A chosen minimum direct gap sought among crystals that contain aluminium

Sought among 9 crystals that contain aluminium: a minimum direct gap of 2.6 eV, within 0.1 eV. Candidates are calculated one at a time with LDA in GPAW. Prior structure relaxation: HSE06. Mean atomic mass, already known, for each candidate:

| candidate | mean atomic mass (u) |
|---|---|
| Al2CuAuSe4 (I-4) | 79 |
| LaLuAl2O6 (P4/mmm) | 46 |
| Al4Sb2AsP (Cm) | 57 |
| AlB2N3 (P-4m2) | 15 |
| AlCuTe2 (I-42d) | 86 |
| Al2O3 (R-3c) | 20 |
| SrAlGaSe4 (P4/nbm) | 71 |
| NaAlHg2S4 (I-42m) | 72 |
| GaAlSb2 (P3m1) | 85 |

Earlier results for crystals that contain aluminium show that a higher mean atomic mass mostly goes with a smaller minimum direct gap. This guides the choice of candidates.

GaAlSb2 first. Its minimum direct gap comes out as 0.2 eV.

Since the target is undershot, the next candidate is LaLuAl2O6, whose mean atomic mass is lower at 46 u, and it returns 3.6 eV.

A straight line through the last two results puts the target at a mean atomic mass of about 57 u. Nearest among those left is Al4Sb2AsP (57 u), giving 1.0 eV.

The results and the search rule point to a mean atomic mass between 46 u and 57 u. No untried candidate falls inside that range, so the search stops here. The closest was LaLuAl2O6, at 3.6 eV.